Which of the crystals of space group Pbcm has the wanted mean nearest-neighbour distance

Goal: among 10 crystals of space group Pbcm, find one whose mean nearest-neighbour distance is 1.8173 Å within 0.0200 Å. Calculations use PBEsol in the unnamed plane-wave code, one crystal at a time. Known values of the mean atomic mass for the candidates:

| candidate | mean atomic mass (u) |
|---|---|
| KCSN | 24 |
| Y3Si5N9O | 31 |
| TaNbN2 | 75 |
| ZnSiO3 | 28 |
| Al3Si5N9O | 20 |
| TlBiO3 | 92 |
| TaTlO3 | 87 |
| Lu3Si5N9O | 45 |
| NbTlO3 | 69 |
| VTlO3 | 61 |

For crystals of space group Pbcm, those with a higher mean atomic mass mostly have a larger mean nearest-neighbour distance. We use this to choose the next candidate.

The first candidate is TlBiO3. Its mean nearest-neighbour distance comes out as 2.1187 Å. Since the result is too high, the next candidate has a lower mean atomic mass: Lu3Si5N9O, at 45 u, giving 1.8057 Å. That matches 1.8173 Å. The search ends after two runs.